This search looked for the biaxial strain in the (001) plane at which PbTiO3 (P4mm) had a maximum zone-centre phonon frequency without LO shift of 730 cm⁻¹, within 6 cm⁻¹. All runs used PBEsol in VASP. The available settings were -3, -1.5, 0 and +1.5 %, and no runs were made at other values.

We started at 0 %, which gave 653 cm⁻¹. The value was below the target. Since a single run gave no direction, we tried -1.5 % next, which gave 706 cm⁻¹. That moved toward the target without reaching it, and we continued to -3 %, which gave 734 cm⁻¹. This was within the tolerance, and the search ended there. By interpolating between the runs, we estimated that exactly 730 cm⁻¹ lay at about -2.79 %.